The aim was to find, among 9 crystals that contain sulfur, a crystal whose longitudinal speed of sound is 4.19 km/s to within 0.06 km/s. Each candidate was calculated separately using PET-OMat-S in UPET. The mean atomic mass of each candidate is already known and is listed below.

| candidate | structure | mean atomic mass (u) |
|---|---|---|
| BaS | rock salt | 84.7 |
| Ag2GePbS4 | C2/m | 78.0 |
| TiRuS4 | Cmmm | 46.2 |
| Pt4Se3S | P-1 | 131.2 |
| InTlCu2S4 | I-4 | 71.8 |
| Zn2Cd2SeS3 | P3m1 | 66.3 |
| CsOs2S6 | Fd-3m | 78.4 |
| Ni3SeS | P3 | 57.4 |
| LaCrSO2 | P4/mmm | 51.0 |

The choice of the next candidate is guided by earlier results for crystals that contain sulfur, in which a higher mean atomic mass mostly coincided with a lower longitudinal speed of sound.

The calculation for LaCrSO2, the first candidate, gives 6.27 km/s. Since the result is above the target, I chose a crystal with a higher mean atomic mass, namely Pt4Se3S (131.2 u), which gave 3.96 km/s. That is too low, so the next candidate should have a lower mean atomic mass: BaS, at 84.7 u. It gave 4.20 km/s. This crystal is accordingly the one that was being looked for, and no further candidates need to be examined.